### Matching a target longitudinal speed of sound within a set of crystals that contain titanium

Here we search for a longitudinal speed of sound of 5.737 km/s, within 0.200 km/s, among 13 crystals that contain titanium. Candidates are calculated one at a time with LDA in Quantum ESPRESSO.

From earlier calculations we already know the mean nearest-neighbour distance of every candidate. Here they are:

| candidate | structure | mean nearest-neighbour distance (Å) |
|---|---|---|
| TiN | zinc blende | 1.955 |
| Hf3TiB8 | P6/mmm | 1.993 |
| TiN | rock salt | 2.086 |
| Ba2TiNbO6 | Fm-3m | 2.158 |
| Ti4C3N | Pm-3m | 2.119 |
| TiSiO4 | Cmmm | 1.810 |
| TiNiGe | half-Heusler | 2.398 |
| PbTiO3 | cubic perovskite | 2.102 |
| BaTiO3 | R3m | 2.060 |
| HfTi2C3 | I4/mmm | 2.122 |
| Ti2VC3 | I4/mmm | 2.072 |
| TiNiSi | half-Heusler | 2.369 |
| TiPdGe | half-Heusler | 2.526 |

Earlier results tell us something useful here: among crystals that contain titanium, the longitudinal speed of sound is mostly lower when the mean nearest-neighbour distance is larger. The choice of candidates follows this trend.

The first candidate is TiNiSi, and its longitudinal speed of sound comes out as 7.680 km/s.

Too high. Next is TiPdGe, whose mean nearest-neighbour distance is larger, at 2.526 Å. Its result is 5.607 km/s.

That is close enough to the target of 5.737 km/s, so the search ends with this crystal after two runs.